At which biaxial strain in the (0001) plane does the mean nearest-neighbour distance of In3GeSbSe7 (P3m1) reach 2.7842 Å, within 0.0010 Å? Calculations with rVV10 in the unnamed plane-wave code answer this. Calculations are available only at the following settings: -2.25, -1.5, -0.75 and 0 %.

A first run at 0 % yields 2.7920 Å. The value so far is too high. Since stretching a crystal usually moves its atoms apart, the next setting should lie on the side this indicates, so we try −1.5 %. It gives 2.7767 Å.

Taking the last two runs and joining them with a straight line, we expect the target at roughly −0.76 %. The closest available setting, −0.75 %, gives 2.7840 Å. With this, the target of 2.7842 Å is met within the tolerance, and the search is complete.